The aim is to set the share of Te replaced by Se so that CdTe (wurtzite) reaches a lattice parameter c of 7.5033 Å, to within 0.0200 Å. Calculations with PBE in GPAW 26.7.0 are used for this. We can only run the calculations at 0, 25, 62.5, 87.5 and 100 %.

We start at 100 %. The result is 7.1402 Å.

The first setting was the outermost one available. Its value was too low. So the remaining choices all lie on one side. We try 62.5 % next and obtain 7.3254 Å.

Fit a straight line to the last two points. It meets the target at about 26 %. So the next run is at 25 %, the nearest setting, and gives 7.5133 Å.

That is close enough to 7.5033 Å. The search stops after three runs.